The question was which of 12 films that contain titanium has a work function of 4.342 eV, within 0.070 eV. I calculated the work function one candidate at a time with PBE in Quantum ESPRESSO. From calculations done before, the mean nearest-neighbour distance of each candidate is as follows:

| candidate | crystal structure | film | mean nearest-neighbour distance (Å) |
|---|---|---|---|
| TiN(001) | rock salt | 8.5 Å | 2.0452 |
| TiNiSiGe(100) | Pmn2_1 | 7.7 Å | 2.4321 |
| HfTi2CN2(110) | I4/mmm | 4.4 Å | 2.1009 |
| Ti2CN(11-20) | R-3m | 6.1 Å | 2.0077 |
| TiAl2(010) | – | 12 Å, Al at the surface | 2.7282 |
| TiMo(010) | Cmmm | 4.7 Å | 2.6388 |
| ZrTiN2(10-10) | R-3m | 5.4 Å | 1.9972 |
| TiNb2MoN4(11-20) | P-6m2 | 5.8 Å | 2.0566 |
| Zr2Ti3N5(100) | C2/m | 4.5 Å | 2.0011 |
| TiSi2(001) | Cmcm | 8.9 Å | 2.4771 |
| ZrTiCS(11-20) | R3m | 10.0 Å | 2.2397 |
| TiCrSe2(10-10) | P-3m1 | 12.7 Å | 2.5633 |

Earlier results for films that contain titanium show that those with a larger mean nearest-neighbour distance mostly have a larger work function as well, so I used that to guide the choice. First up was ZrTiCS(11-20), with a result of 3.434 eV. Too low, so I picked TiMo(010), whose mean nearest-neighbour distance of 2.6388 Å is larger. Its result was 4.569 eV. Going by a straight line through the last two results, a mean nearest-neighbour distance of about 2.5590 Å should hit the target. That made TiCrSe2(10-10), with 2.5633 Å, the next choice, and it gave 4.447 eV. The last two results, joined by a straight line, point to a mean nearest-neighbour distance of about 2.4983 Å. Among those left, TiSi2(001) is closest with 2.4771 Å. Its result was 4.477 eV. That moved away from the target. So for TiSi2(001) the mean nearest-neighbour distance alone doesn't decide it. With the result too high, TiNiSiGe(100) came next because of its smaller mean nearest-neighbour distance (2.4321 Å). It gave 4.306 eV. That matches the target of 4.342 eV, so the search among the crystals ended here after five runs.